Finding a crystal with a target heat capacity at 300 K among crystals of two elements

This search asks which of 12 crystals of two elements reaches a heat capacity at 300 K of 14.66 J/(K·mol of atoms), with a tolerance of 0.08 J/(K·mol of atoms). The calculations use PET-OMAD-S in UPET and treat the candidates one by one. The table below lists the mean nearest-neighbour distance of all candidates, taken from calculations done earlier.

\begin{tabular}{lrr}
\hline
candidate & structure & mean nearest-neighbour distance (Å) \\
\hline
TaIr3 & Cu3Au type & 2.745 \\
Ta2Co & I4/mcm & 2.543 \\
LaPt2 & cubic Laves & 2.908 \\
Pt3Ir & Cu3Au type & 2.754 \\
SiO2 & Pa-3 & 1.820 \\
TiAu & P4/nmm & 2.702 \\
Ta2Si & I4/mcm & 2.590 \\
TlI & rock salt & 3.436 \\
Ca2Ge & antifluorite & 3.080 \\
ZnNi & P4/mmm & 2.485 \\
Na3As & P6\_3/mmc & 2.943 \\
LuPd3 & Cu3Au type & 2.845 \\
\hline
\end{tabular}

Earlier results for crystals of two elements show that those with a larger mean nearest-neighbour distance mostly have a higher heat capacity at 300 K as well, and we can use this to guide our choice. For Pt3Ir, the first candidate, the result is 24.40 J/(K·mol of atoms). To bring the value down toward the target, we pick a crystal with a smaller mean nearest-neighbour distance, namely SiO2 with 1.820 Å. It yields 14.63 J/(K·mol of atoms). That is close enough to 14.66 J/(K·mol of atoms), which makes this crystal the one we wanted. We needed two runs to find it.